This search looked for the share of Te replaced by Se at which RuTe2 (Pa-3) had a mean nearest-neighbour distance of 2.642 Å, within 0.009 Å. All runs used PBEsol in the unnamed plane-wave code. Only the settings 0, 37.5, 50, 75 and 100 % were accessible to the calculations.

Starting at 37.5 %, the calculation returned 2.556 Å.

This came out too low, but one run alone did not show the direction, so a second run followed at 0 %, giving 2.638 Å.

This was close enough to the target, and we stopped the search at that point.